One at a time, 16 crystals that contain cadmium are calculated with MACE-MPA-0 in MACE 0.3.16 until one shows a mean nearest-neighbour distance of 2.551 Å, within 0.040 Å.

Already known for each candidate is the mean atomic mass, given in the following table.

| candidate | mean atomic mass (u) |
|---|---|
| MgCd5Se3S3 (Pm) | 77 |
| MgCd2 (C2/m) | 83 |
| MnZnCd2Te4 (Cm) | 107 |
| CdTiO3 (Pna2_1) | 42 |
| Be3CdO4 (Amm2) | 25 |
| MgCdO2 (P4/mmm) | 42 |
| Mg2Zn3CdO6 (C2) | 38 |
| Cd2Sn2TeSeS2 (Pmm2) | 92 |
| MgCdTe2 (P-3m1) | 98 |
| CdHgIr2O6 (Amm2) | 79 |
| Ta2Cd2O7 (Fd-3m) | 64 |
| MnCd2Re5Ge4 (Cmmm) | 125 |
| ZrCdSeO2 (P4/mmm) | 63 |
| ZnCd5Se3S3 (P3m1) | 80 |
| Ga2CdTe4 (I-4) | 109 |
| SrCdFeBi (I4/mmm) | 116 |

Earlier results for crystals that contain cadmium show that those with a higher mean atomic mass mostly have a larger mean nearest-neighbour distance, which guides the choice among these candidates.

1. Calculated first, MgCdTe2 gives 3.022 Å.
2. That is too high, so a crystal with a lower mean atomic mass comes next: Ta2Cd2O7, whose mean atomic mass is 64 u. It gives 2.067 Å.
3. Linear estimation from the last two results suggests a mean atomic mass of about 81 u. Nearest among those left is ZnCd5Se3S3, with 80 u, which gives 2.572 Å.

The crystal thus meets the target within the tolerance, and the search ended.